At which pressure does the mean nearest-neighbour distance of LiGe2BiO6 (P4/mmm) reach 1.9901 Å, within 0.0020 Å? Calculations with r2SCAN in the unnamed code answer this. No setting other than 0, 3, 6, 9 and 12 GPa can be run.

Starting at 0 GPa, we obtain 2.0092 Å.

The current value is too high. Pressure usually brings the atoms closer together, so 6 GPa is the next choice, and it gives 1.9909 Å.

This lies close enough to the target of 1.9901 Å, and the search is complete after two runs.